This exercise finds the biaxial strain in the (100) plane giving Ti2Pb4Sb2O13 (Imm2) a minimum direct gap of 2.044 eV, within 0.006 eV. All runs are PBE calculations in Quantum ESPRESSO. The choice of settings is limited to -1.5, -0.75, 0, +0.75 and +1.5 %.

A first run at 0 % returns 1.997 eV. Since the value is too low and the direction is unknown, we try +0.75 %. This gives 1.966 eV.

Moving this way made things worse, so we turn to -0.75 %. This gives 2.027 eV. Fitting a straight line to the last two results puts the target near -1.17 %. The run at -1.5 %, the nearest setting, gives 2.047 eV. The target is reached at -1.5 %, with 2.047 eV. This took four runs.

The following table summarizes every run in the order in which it was performed.

```
strain (%)	minimum direct gap (eV)
0	1.997
0.75	1.966
-0.75	2.027
-1.5	2.047
```